The uniaxial stress of Al10CuPt4 (I4/mmm) as a function of strain along [110] under uniaxial stress

We searched for the strain along [110] under uniaxial stress that brings the uniaxial stress of Al10CuPt4 (I4/mmm) to -2.45 GPa within 0.20 GPa, calculating each setting with PBE in VASP 6.6.1. Calculations are available only at -2.4, -1.2, +1.2 and +2.4 %, so the answer is limited to these settings.

A first calculation at -1.2 % yields -1.13 GPa. So far the result is too high. Because more stretching needs more tensile stress, the search continued with -2.4 % and obtained -2.44 GPa. The result falls within the tolerance, so no further runs are needed. In total the search took two runs.